The following runs, performed with SevenNet-0 in SevenNet, seek the strain along [100] under uniaxial stress that brings the mean nearest-neighbour distance of ScTaC2 (Pmmn) to 2.2325 Å, with a tolerance of 0.0005 Å. Calculations are available only at the following settings: -3, -2, -1 and 0 %.

The first run, at 0 %, gives 2.2360 Å.

So far the result is too high. It is known that stretching a crystal usually moves its atoms apart. The search therefore moves to −1 %, which yields 2.2324 Å.

With this result inside the tolerance, the search is complete after two runs.

An interpolation between the calculated points places the exact value of 2.2325 Å at roughly −0.97 %.